For LiMg2 (P6_3/mmc), we want the strain along [0001] under uniaxial stress at which its mean nearest-neighbour distance equals 3.04 Å within 0.01 Å. Runs with PBE in VASP settle this. Calculations were possible only at -2, -1, 0, +1 and +2 %.

Our first run is at 0 %, and it comes out at 3.06 Å.

The value so far is too high. Since stretching a crystal usually moves its atoms apart, the next setting should lie on the side that corrects this, so we try −1 %, which gives 3.04 Å. That is close enough to the target of 3.04 Å, and the search stops after two runs.